### Determination of the share of Cu replaced by Li at which NaTiCu3Se4 (P-43m) attains a specified volume per atom

The aim is a volume per atom of 24.18 Å³ (tolerance 0.20 Å³) for NaTiCu3Se4 (P-43m), to be reached by adjusting the share of Cu replaced by Li. All runs are carried out with VASP 6.6.1 at the PBE level. Runs are limited to the following settings: 0, 33.3, 66.7 and 100 %.

A first calculation is made at 66.7 %, with the result 25.26 Å³. This is too high. Since one run does not show which direction to take, a second run is made at 100 %, giving 26.51 Å³. From a straight line through the two latest points, the target is expected at about 38 %. A run at 33.3 %, the nearest possible setting, gives 24.14 Å³. With this result inside the tolerance, the search is complete after three runs.